Our goal is a volume per atom of 29.6 Å³, within 0.7 Å³, and the candidates are 10 crystals of space group C2/m. Each is calculated separately with PBE using GPAW. The following table gives the known mean atomic mass of each candidate.

| candidate | mean atomic mass (u) |
|---|---|
| Si3C | 24 |
| Cu2P2O7 | 27 |
| Hf2Ti3NbC6 | 55 |
| Pb6Se5S | 139 |
| CoNiSi4 | 38 |
| Ca4TeCI2 | 69 |
| VWSi4 | 58 |
| Ge6Te3Se2S | 84 |
| BaBiO3 | 79 |
| La4Y2O9 | 58 |

For crystals of space group C2/m, earlier results suggest that the mean atomic mass and the volume per atom tend to rise together: a higher mean atomic mass mostly comes with a larger volume per atom. This guides the choice of candidates.

We start with Hf2Ti3NbC6, for which the calculation gives 11.2 Å³. The result falls short of the target. We therefore choose Ge6Te3Se2S, with its higher mean atomic mass of 84 u, and the calculation gives 24.2 Å³. Because the last value is too low, the next candidate should have a higher mean atomic mass. Pb6Se5S, at 139 u, is chosen and yields 29.4 Å³. After three runs, Pb6Se5S gives 29.4 Å³ and so satisfies the target of 29.6 Å³.